Which of 9 crystals of space group R-3m that contain boron has a density of 5.5 g/cm³, within 0.2 g/cm³? We answer this by calculating candidates one by one with PBEsol in VASP 6.6.1.

The mean atomic mass of each candidate is already known and is listed below.

```
candidate,mean atomic mass (u)
Sc2TiB6,22.52
ZrNb2B6,37.99
HfV2B6,38.36
ZrTa2B6,57.55
BSb,66.28
Ta2WB6,67.84
ScBN2,20.95
ZrV2B6,28.66
ScZr2B6,32.47
```

The choice is guided by a trend seen in earlier results for crystals of space group R-3m that contain boron: a higher mean atomic mass mostly comes with a higher density.

1. We begin with BSb, which gives 6.0 g/cm³.
2. This is too high, so we turn to a crystal with a lower mean atomic mass: ZrTa2B6, with 57.55 u. It gives 10.2 g/cm³.
3. With ZrTa2B6 the result moved away from the target, so the mean atomic mass does not account for everything. Since the result is too high, we move to ScZr2B6, whose mean atomic mass of 32.47 u is lower. Its result is 5.4 g/cm³.

The result agrees with 5.5 g/cm³ within the tolerance, so this is the crystal that was sought.